### Screening of crystals of space group Pmm2 for a target formation energy

The task is to identify which of 10 crystals of space group Pmm2 has a formation energy of 0.35 eV/atom within 0.08 eV/atom. Candidates are calculated one after another with SCAN, using VASP. For each candidate, the mean nearest-neighbour distance has been obtained in earlier calculations. These values are collected in the table below.

```
candidate   mean nearest-neighbour distance (Å)
TaNbCN                                    2.224
ZrPbBi2O6                                 2.140
HfPbBi2O6                                 2.125
Si2Ge3Sn2C                                2.247
NbVN2                                     2.131
TiPbBi2O6                                 2.071
TaNb3N4                                   2.224
Si2Ge3Pb2C                                2.252
TaNbP2                                    2.525
KLaZr2O6                                  2.186
```

Among crystals of space group Pmm2, earlier results indicate that the formation energy is mostly higher where the mean nearest-neighbour distance is larger. This trend was used in selecting candidates. The first candidate is NbVN2, for which a formation energy of −1.22 eV/atom is obtained. This result is too low, so a crystal with a larger mean nearest-neighbour distance is taken next: Si2Ge3Pb2C, with a mean nearest-neighbour distance of 2.252 Å. It gives 0.36 eV/atom. This crystal is thus the one sought, and no further candidates were calculated. In total, two runs were made.